Finding a crystal with a target density among crystals that contain tin

I looked for a crystal among 14 crystals that contain tin whose density is 4.3 g/cm³ to within 0.3 g/cm³, computing one at a time with PET-OMat-S in UPET.

The table gives the mean atomic mass, known beforehand for all candidates.

```
candidate     structure  mean atomic mass (u)
Si5GeSn2           Cmm2                    56
Zn4SnS5             R3m                    54
Hf3Fe6Sn2C        P-3m1                    93
Si3Sn               R3m                    51
AlCuSn             I4mm                    70
Si4Ge5Sn          I-4m2                    59
V2SiSnH2           Pmm2                    42
Mn2Pt2SnSb          R3m                   123
Ag3Au7Sn2Bi3       P3m1                   171
GeSnO4           I4_1md                    43
InCoAu2Sn          P3m1                   137
In3CuSn              Cm                   105
Ge7Sn3              R3m                    86
TaSiSn           P3_212                   109
```

Earlier results for crystals that contain tin show that a higher mean atomic mass mostly goes with a higher density, which guides the choice here. Starting with Si3Sn: 3.5 g/cm³. As the value fell short of the target, Si4Ge5Sn, whose mean atomic mass is higher at 59 u, was calculated next and gave 4.2 g/cm³. It matches 4.3 g/cm³, which ends the search after two runs.